The aim is to find the pressure at which the lattice parameter a of Ge3C2 (Imm2) reaches 2.94 Å, within 0.01 Å. Calculations with LDA in SIESTA 5.4.2 are used to answer this. The choice is limited to 0, 4, 8 and 16 GPa, because runs were possible only at these settings.

We start at 0 GPa, which gives 2.97 Å. Up to this point the value was too high. It is known that pressure usually shortens the lattice parameters, so the search moved to 4 GPa and obtained 2.94 Å. The difference from the target is within the tolerance, and the search was complete after two runs.